Question: what thickness of a film with (11-20) faces gives ZnCdO2 (P3m1) a minimum direct gap of 0.65 eV, within 0.02 eV? Runs at several settings with PBEsol in VASP answer it. Possible runs are restricted to the settings 5.1, 6.8, 8.4 and 10.1 Å.

Starting at 5.1 Å, the value comes out as 1.13 eV. Next run: 8.4 Å, which gives 0.75 eV. It was chosen because the first run used a setting at one end of the range and gave too high a value, so all remaining candidates lie on one side.

The value came closer but is still short of the target, so we continue to 10.1 Å and get 0.65 eV. The result falls within the tolerance. No further runs are needed.